This entry determines the share of Al replaced by Hf at which AlNi (CsCl type) attains a lattice parameter a of 2.8758 Å, within a tolerance of 0.0020 Å. The calculations use r2SCAN and were run in the unnamed code. Only the settings 0, 3.12, 6.25 and 12.5 % are accessible to calculation.

The search begins at 6.25 %, where the value obtained is 2.8869 Å. The value exceeds the target. One run alone does not indicate the direction of change, so a further run follows at 0 %, giving 2.8634 Å.

According to a straight line through the last two points, the target lies at about 3.3 %. Of the available settings, 3.12 % is nearest. It yields 2.8747 Å. The deviation from the target is within the tolerance, and the search ends here.